Which of these 14 films that contain gallium has an electron affinity of 3.472 eV, to within 0.050 eV? We work through them one at a time with PBEsol+D3(BJ) in GPAW. The atomic positions and cell shapes used here were obtained earlier with r2SCAN. For each candidate, the band gap is known from earlier calculations and is given in the following table.

\begin{tabular}{lrrr}
\hline
candidate & crystal structure & film & band gap (eV) \\
\hline
Al4GaP5(100) & Imm2 & 7.8 Å & 1.374 \\
Al2GaAs2P(11-20) & P3m1 & 4.0 Å & 1.931 \\
AlGa2As2P(010) & Cm & 5.9 Å & 0.347 \\
Al3GaIn2As3P3(010) & Cm & 6.1 Å & 0.533 \\
GaInSbP(11-20) & P3m1 & 8.4 Å & 0.978 \\
Ga5As4P(100) & Imm2 & 4.0 Å & 1.729 \\
Ga2AsN(100) & Pmn2\_1 & 3.6 Å & 2.049 \\
Ga6As5P(010) & Cm & 6.0 Å & 0.293 \\
GaAs(110) & zinc blende & 12.1 Å & 0.910 \\
Ga3Sb2As(100) & I-4m2 & 4.2 Å & 0.843 \\
AlGaInN3(001) & P2\_1 & 9.8 Å & 1.621 \\
GaSb(110) & zinc blende & 10.8 Å & 0.472 \\
Ga2AsP(11-20) & R3m & 11.8 Å & 1.000 \\
AlGaInAs3(10-10) & P6\_3mc & 10.6 Å & 0.823 \\
\hline
\end{tabular}

For films that contain gallium, earlier results show an electron affinity that is mostly smaller where the band gap is larger. We let this guide which candidate to try.

1. Our first calculation is for Ga2AsP(11-20): 4.074 eV.
2. Too high. The next candidate is Ga5As4P(100), with a larger band gap of 1.729 eV, and it gives 3.522 eV.

That is within the tolerance, so this is the crystal we were looking for.